We seek, among 15 crystals of space group R-3, a crystal whose minimum direct gap equals 2.76 eV to within 0.20 eV. Each candidate is computed in turn with r2SCAN+rVV10 in VASP 6.6.1. Before the present calculations, each structure was relaxed with r2SCAN. Known values of mean atomic mass for all candidates are given in the following table.

| candidate | mean atomic mass (u) |
|---|---|
| TlAsF6 | 49.16 |
| MnGeO3 | 35.11 |
| MgSnO3 | 38.20 |
| KAsF6 | 28.50 |
| ZnSiO3 | 28.29 |
| TlSbO3 | 74.83 |
| RbAsF6 | 34.30 |
| TaSn2BiO6 | 72.33 |
| Ca3WO6 | 40.01 |
| ScCu3Se3 | 67.50 |
| AgSbO3 | 55.53 |
| Ba2TaBiO6 | 76.06 |
| KSbO3 | 41.77 |
| TaPb2BiO6 | 90.03 |
| CsAsF6 | 40.23 |

The choice of candidates relies on a trend from earlier results for crystals of space group R-3: a higher mean atomic mass mostly goes with a smaller minimum direct gap.

The first candidate, ZnSiO3, gives a minimum direct gap of 4.91 eV. Since the value is too high, TlAsF6 is tried next, having a higher mean atomic mass of 49.16 u. It yields 5.44 eV. The result for TlAsF6 moved away from the target, against the rule of thumb, so mean atomic mass is not the only factor. The search continues. A higher mean atomic mass is needed, and Ba2TaBiO6 (76.06 u) is calculated next, returning 2.91 eV. Matching the target of 2.76 eV, this crystal is the one sought, found after three runs.